Using PBE+D3(BJ) in the unnamed code, we search for the pressure that gives Hg2BrN (R3m) a volume per atom of 21.193 Å³, within 0.100 Å³. The choice is limited to 0, 2, 4 and 8 GPa, because runs were possible only at these settings.

We start at 0 GPa, which gives 24.105 Å³. Up to this point the value was too high. It is known that pressure lowers the volume per atom, so the search moved to 4 GPa and obtained 22.306 Å³. From a straight line through the last two runs, the target should be reached near 6.5 GPa. The run at 8 GPa, the nearest available setting, gives 21.152 Å³. The difference from the target is within the tolerance, and the search was complete after three runs.